Selection of crystals that contain tellurium by volume per atom

The search seeks, among 12 crystals that contain tellurium, one with a volume per atom of 31.560 Å³ to within 0.500 Å³, calculating each candidate in turn with PBE in the unnamed code. The mean atomic mass of each candidate is already known:

```
candidate,structure,mean atomic mass (u)
LuTlTeSe,R3m,146.48
MnCdTe2,R3m,105.64
AlGaTeO6,P-42_1m,35.59
LiBiTe2,R-3m,117.78
ScSb3Te2Se,R3m,106.34
Ge4Te2SeS,P2/m,82.09
Zr12MnNiTe4,P-62m,95.48
Pb4TeSeSO,P2/m,135.43
Mg5TeSe4,I-4m2,56.50
CdHg4TeSe4,Imm2,135.83
AuGe2SbTe5,P3m1,122.44
Sn3Pb3Te5S,Pmmm,137.32
```

For crystals that contain tellurium, earlier results indicate that the volume per atom mostly rises with the mean atomic mass: a higher mean atomic mass usually means a larger volume per atom. This informs the selection.

The first candidate, AlGaTeO6, gives a volume per atom of 10.400 Å³. To raise the result, LuTlTeSe, with a higher mean atomic mass of 146.48 u, is calculated next: 31.343 Å³. This crystal is therefore the one sought, and the search ends.